The question is which of 13 crystals that contain sulfur has a minimum direct gap within 0.060 eV of 1.296 eV. PBEsol calculations in GPAW with local orbitals are done for one candidate at a time. The calculations used crystal structures relaxed with r2SCAN. Known values of mean atomic mass for each candidate are given in the table.

\begin{tabular}{lr}
\hline
candidate & mean atomic mass (u) \\
\hline
AlAsS4 (I-4) & 38.36 \\
ScInAg2S4 (P2/m) & 62.97 \\
ZnHgS2 (Cm) & 82.52 \\
ScAg2SbS4 (P2/m) & 63.84 \\
ZrHfS4 (I-4m2) & 66.33 \\
TaTlS3 (Pnma) & 96.30 \\
Cd3SeS2 (Imm2) & 80.05 \\
Zn2BeS3 (P3m1) & 39.33 \\
ZnCu2GeS4 (I-4) & 49.17 \\
CdS (P6\_3mc) & 72.23 \\
ZnGa2S4 (I-42m) & 47.58 \\
TiGeSn2Se4S4 (C2) & 66.84 \\
Pb3Se2S (P-3m1) & 135.27 \\
\hline
\end{tabular}

Earlier results for crystals that contain sulfur show that those with a higher mean atomic mass mostly have a smaller minimum direct gap. This was used to guide the choice.

Starting with AlAsS4, the calculated minimum direct gap is 1.789 eV. Since the value is too high, the next candidate should have a higher mean atomic mass. ScInAg2S4 (62.97 u) is chosen and gives 1.256 eV. With this result the search is complete: this crystal is the one required.